14 crystals that contain niobium are candidates. Goal: formation energy -0.3697 eV/atom within 0.0900 eV/atom. The formation energy of each is computed in turn with SevenNet-0 in SevenNet. Candidates, with mean atomic mass as already known:

| candidate | mean atomic mass (u) |
|---|---|
| NbMo2 (CdI2 type) | 95 |
| NbV2Pt (Ama2) | 97 |
| Zr3Hf2NbZn6 (Cmm2) | 93 |
| Nb2C (Fd-3m) | 66 |
| Hf6TaNbC8 (C2/m) | 90 |
| BaCaScNbO6 (R3) | 41 |
| TaNb2P3 (P-3m1) | 77 |
| NbV2N3 (P-6) | 39 |
| Ti2Ta2NbVC6 (Amm2) | 56 |
| Ta3NbCr2C6 (P3) | 68 |
| TiNbC2 (P4/mmm) | 41 |
| SrNb2PbO6 (I-42m) | 58 |
| NbMnAlCo (F-43m) | 58 |
| TaNbCN (Pmm2) | 75 |

Guide for the choice: in earlier results on crystals that contain niobium, those with a higher mean atomic mass mostly had a higher formation energy.

Hf6TaNbC8 is calculated first: -0.9215 eV/atom. The value is too low. NbV2Pt, with a higher mean atomic mass of 97 u, comes next and gives -0.3466 eV/atom. With a target of -0.3697 eV/atom, this crystal meets the criterion, and no further crystals are needed.